## Determination of the strain along [0001] under uniaxial stress that yields a prescribed volume per atom in BaLiBi (P-62m)

Calculations with PBE in GPAW 26.7.0 are used to find the strain along [0001] under uniaxial stress for which BaLiBi (P-62m) attains a volume per atom of 34.393 Å³, to within 0.020 Å³. The settings considered here are restricted to -1, 0, +1 and +2 %.

An initial run is made at 0 % and results in 34.289 Å³. It is known that stretching a crystal usually gives it more volume. With the current value too low, the calculation was therefore repeated at +2 %, which yielded 34.516 Å³. A straight line through the last two runs reaches the target at about +0.9 %. The nearest available setting, +1 %, gives 34.399 Å³. This lies within the tolerance, and the search was concluded after three runs.

In the table below, the runs are reproduced in the order in which they were made.

| strain (%) | volume per atom (Å³) |
|---|---|
| 0 | 34.289 |
| 2 | 34.516 |
| 1 | 34.399 |